Sought: one of 12 crystals with the zinc-blende structure with a lattice parameter a of 5.83 Å, within 0.10 Å. Candidates are calculated one at a time with LDA in VASP.

The following table gives the known mean atomic mass of each candidate.

| candidate | mean atomic mass (u) |
|---|---|
| BaTe | 132.47 |
| CuS | 47.80 |
| PbO | 111.60 |
| InP | 72.90 |
| SnSe | 98.84 |
| NaI | 74.95 |
| LiF | 12.97 |
| CaO | 28.04 |
| BN | 12.41 |
| CrN | 33.00 |
| RbBr | 82.69 |
| AlP | 28.98 |

Among crystals with the zinc-blende structure, those with a higher mean atomic mass have mostly had a larger lattice parameter a in earlier results, and the search uses this. The search starts with BN, which gives 3.58 Å. The result lies below the target, so RbBr is tried next, as its mean atomic mass is higher (82.69 u). It gives 7.46 Å. Following a linear estimate, the target should lie at a mean atomic mass of about 53.17 u. No remaining crystal is closer to this than CuS, at 47.80 u. Its result is 5.07 Å. The last two results, joined by a straight line, suggest a mean atomic mass of about 58.89 u. The nearest candidate still available is InP at 72.90 u. It gives 5.83 Å. This is within the tolerance, and the search stops at this crystal after four runs.